## Films with (11-20) faces screened by surface energy

Task: among 14 films with (11-20) faces, find one with a surface energy of 0.530 J/m², within 0.100 J/m². The surface energy is calculated one candidate at a time with PET-MAD-S 1.6 in UPET 0.3.1. Earlier calculations give the mean nearest-neighbour distance of each candidate:

| candidate | crystal structure | film | mean nearest-neighbour distance (Å) |
|---|---|---|---|
| TiNbC(11-20) | P3m1 | 4.6 Å | 2.05 |
| NbWCN(11-20) | P3m1 | 7.4 Å | 2.11 |
| Ti2Pt2SiGe(11-20) | R3m | 4.2 Å | 2.43 |
| AlInAsP(11-20) | P3m1 | 6.2 Å | 2.42 |
| SnPb2Se3(11-20) | P-3m1 | 8.5 Å | 2.81 |
| KSr2AsI2(11-20) | P-6m2 | 9.0 Å | 3.18 |
| InBAsN(11-20) | R3m | 5.2 Å | 1.76 |
| AlGaIn2N4(11-20) | R3m | 5.0 Å | 1.93 |
| Ga2InSb3(11-20) | P3m1 | 6.6 Å | 2.67 |
| Cd4Te3Se(11-20) | R3m | 9.2 Å | 2.73 |
| PdPtF6(11-20) | R-3 | 7.9 Å | 1.95 |
| ZnGeN2(11-20) | R3m | 9.6 Å | 1.84 |
| In3SbP2(11-20) | P3m1 | 8.6 Å | 2.58 |
| InN(11-20) | wurtzite | 10.6 Å | 2.12 |

In earlier results on films with (11-20) faces, mean nearest-neighbour distances and surface energies mostly move in opposite directions: a larger mean nearest-neighbour distance, a lower surface energy. That guides the choice.

TiNbC(11-20) comes first, with a surface energy of 3.164 J/m². To bring the value down, the next candidate has a larger mean nearest-neighbour distance: KSr2AsI2(11-20) (3.18 Å). It returns 0.416 J/m². To bring the value up, the next candidate has a smaller mean nearest-neighbour distance: SnPb2Se3(11-20) (2.81 Å). It returns 0.246 J/m². Against the tendency, SnPb2Se3(11-20) landed further from the target. Clearly mean nearest-neighbour distance alone does not decide. To bring the value up, the next candidate has a smaller mean nearest-neighbour distance: Ga2InSb3(11-20) (2.67 Å). It returns 0.524 J/m². The search ends here, after four runs. This crystal is the one sought.